Finding the pressure at which Ba2LaRuO6 (P-1) reaches a given density

We want to find the pressure that brings the density of Ba2LaRuO6 (P-1) to 6.67 g/cm³, with a tolerance of 0.03 g/cm³, using r2SCAN+D3(BJ)-ATM calculations in the unnamed code. In this exercise the calculations can be carried out only at the settings 0, 4, 8 and 16 GPa, so the answer must be chosen from among these values.

A first calculation at 0 GPa yields 6.51 g/cm³. At this stage the value is too low. It is known that pressure raises the density, and so the setting 4 GPa should bring the value closer to the target. The run gives 6.69 g/cm³. This falls within the tolerance, and with it the search ends after two runs in all.